Problem: find the share of N replaced by C for which the lattice parameter a of Zr3HfN4 (C2/m) equals 10.651 Å within a tolerance of 0.004 Å. Calculations use PBEsol in VASP 6.6.1. Consider only 0, 6.25, 12.5 and 25 %, since runs at any other setting are not possible here.

Start with 25 %. The result is 10.722 Å. At the outermost setting the value is too high. The remaining candidates all lie on one side, and the next is 12.5 %. This run gives 10.679 Å.

A linear estimate based on the last two runs gives about 4.4 %. At 6.25 %, the nearest available setting, the result is 10.661 Å. The line through the two most recent results meets the target at roughly 2.8 %. Rounded to an available setting, this is 0 %, giving 10.649 Å. This meets the target of 10.651 Å within the tolerance. The search ends after four runs.